The search seeks, among 9 crystals of space group Pm, one with a degree of spin polarisation near the Fermi level of 34 % to within 1 %, calculating each candidate in turn with PBEsol in GPAW.

For each candidate, the volume per atom from earlier calculations is as follows.

```
candidate     volume per atom (Å³)
Co2NiRuGe4                   13.32
MnFe3B4                       7.90
Al2Ni2Cu3Ag3                 13.57
Al2Ni2Cu3Pt3                 13.03
Fe4CoNi                      11.06
ZrIrMo2Si4                   14.67
VMnBi2Br2                    25.18
MnFe2NiB4                     7.87
CoPd4PtSi3                   13.61
```

For crystals of space group Pm, earlier results indicate that the degree of spin polarisation near the Fermi level mostly falls as the volume per atom rises: a larger volume per atom usually means a lower degree of spin polarisation near the Fermi level. This informs the selection. For MnFe3B4, the first candidate, the degree of spin polarisation near the Fermi level comes out as 69 %. The value is too high. ZrIrMo2Si4 is calculated next, because its volume per atom of 14.67 Å³ is larger. The result is 3 %. The last two results, joined by a straight line, point to a volume per atom near 11.49 Å³. Among those left, Fe4CoNi at 11.06 Å³ is closest, and it gives 34 %. This meets the target of 34 % within the tolerance, so the crystal is the one looked for.